At what biaxial strain in the (001) plane does the density of TiRu (CsCl type) come to 8.625 g/cm³, within 0.009 g/cm³? To find out, we ran PBEsol calculations in the unnamed plane-wave code at several settings. The calculations can only be carried out at -0.5, 0, +0.5 and +1 %, so the answer has to come from among these settings.

A first run at 0 % comes out at 8.751 g/cm³. Our current value is too high. Physics points the way here: stretching a crystal usually lowers its density. Following that, we moved to +1 % and obtained 8.630 g/cm³. The result is within the tolerance, which completes the search after two runs.